**MgO (rock salt): choosing the strain along [110] under uniaxial stress to reach a given band gap**

At what strain along [110] under uniaxial stress does the band gap of MgO (rock salt) come to 4.384 eV, within 0.020 eV? Calculations with PBEsol in Elk 10.4.9 provide the answer. Only a fixed set of settings could be run, namely 0, +1.2, +2.4 and +3.6 %.

The first run, at 0 %, gave 4.658 eV. Since the first result, taken at the outermost setting, was too high, only one direction was left to explore. The next run used +1.2 % and returned 4.527 eV.

The last two runs, joined by a straight line, point to about +2.5 %. I therefore calculated at +2.4 % and obtained 4.395 eV. This falls within the tolerance, and the search was complete.